The question is at which pressure the density of LaLuMgO4 (I4mm) comes to 7.955 g/cm³ to within 0.010 g/cm³. It is answered by calculations with PBEsol in VASP. Calculations can be carried out at the following settings only: 0, 1.5, 3, 4.5 and 6 GPa.

At 0 GPa the first result is 7.694 g/cm³. At this stage the result is too low, and pressure raises the density. Setting 3 GPa is therefore run next. It gives 7.842 g/cm³. Right direction, insufficient step. Next run at 4.5 GPa: 7.912 g/cm³. On a linear estimate the target lies at about 5.4 GPa. Of the settings available, 6 GPa is nearest. It gives 7.980 g/cm³. At this point the search stops without success. The results for the adjacent settings 4.5 GPa and 6 GPa lie on either side of the target of 7.955 g/cm³, but neither is within the tolerance. Setting 6 GPa is the closer, with 7.980 g/cm³. Drawing a straight line between the two results gives about 5.4 GPa for the target.